**Search among crystals that contain cadmium for a wanted effective electron mass**

The task was to find which of 13 crystals that contain cadmium had an effective electron mass of 0.35 mₑ, within 0.02 mₑ. The effective electron mass was calculated with vdW-DF-C09 in SIESTA for one candidate at a time. For each candidate, the band gap was available from previous calculations. These values are listed here.

| candidate | structure | band gap (eV) |
|---|---|---|
| CdF2 | fluorite | 2.89 |
| CaZn2CdO4 | Amm2 | 0.86 |
| CdS | P6_3mc | 1.19 |
| Cd3TeSe2 | I-4m2 | 0.48 |
| Cd4HgSe5 | Cm | 0.30 |
| Cd4HgTe5 | Cm | 0.47 |
| CdZnS2 | P3m1 | 1.35 |
| Cd5SeS4 | R3m | 0.78 |
| MgCdH4O4 | C2/m | 2.34 |
| Mg2CdCl6 | P-31m | 4.27 |
| MgCd2Cl6 | P-31m | 3.82 |
| Zn2CdSnO4 | Pm | 1.27 |
| Cd4HgS5 | Cm | 0.82 |

Earlier results for crystals that contain cadmium showed that those with a larger band gap mostly had a larger effective electron mass, and this guided the choice of candidates. The calculation for the first candidate, Cd5SeS4, gave 0.10 mₑ. That was too low, so a crystal with a larger band gap came next: CdF2, whose band gap was 2.89 eV. It gave 0.36 mₑ. This was the crystal we had been looking for, and the search ended there.